The question was which of 13 crystals with the zinc-blende structure comes to a minimum direct gap of 3.376 eV, within 0.100 eV. I calculated the minimum direct gap one candidate at a time with PBE+D3 in GPAW.

Earlier calculations give the mean nearest-neighbour distance for every candidate, and I have collected these in the following table.

```
candidate	mean nearest-neighbour distance (Å)
GaAs	2.4804
CdS	2.5311
AlN	1.9013
AlP	2.3742
CuBr	2.4442
BSb	2.2664
CdSe	2.6417
AlAs	2.4691
AlSb	2.6772
AgBr	2.6866
BAs	2.0734
ZnS	2.3290
BP	1.9609
```

The choice was guided by earlier results for crystals with the zinc-blende structure, where those with a larger mean nearest-neighbour distance mostly have a smaller minimum direct gap. I started with GaAs, whose minimum direct gap came out at 0.290 eV. That is too low, so next I took a crystal with a smaller mean nearest-neighbour distance: AlN, whose mean nearest-neighbour distance is 1.9013 Å. It gave 4.067 eV. On a straight line through the previous two points the target falls at a mean nearest-neighbour distance of about 2.0072 Å. Taking the nearest candidate left, BP (1.9609 Å), gave 3.415 eV. This time the result was 3.415 eV for BP, close enough to 3.376 eV, and three runs had been enough.